Finding the biaxial strain in the (110) plane at which LaCuSO (P4/nmm) reaches a set maximum zone-centre phonon frequency without LO shift

Aim: find the biaxial strain in the (110) plane at which the maximum zone-centre phonon frequency without LO shift of LaCuSO (P4/nmm) reaches 453.52 cm⁻¹, within 0.50 cm⁻¹. Calculations with PBE in Quantum ESPRESSO 7.5 answer this. The choice of setting is limited to 0, +0.5, +1 and +1.5 %.

Start at 0 %. The run gives 452.10 cm⁻¹. The value from the first run is too low. That run used an extreme setting, so only one direction is left. We take +0.5 % next. The result is 453.80 cm⁻¹.

This lies within the tolerance. The search is complete after two runs. Interpolating between runs, the setting for exactly 453.52 cm⁻¹ is about +0.418 %.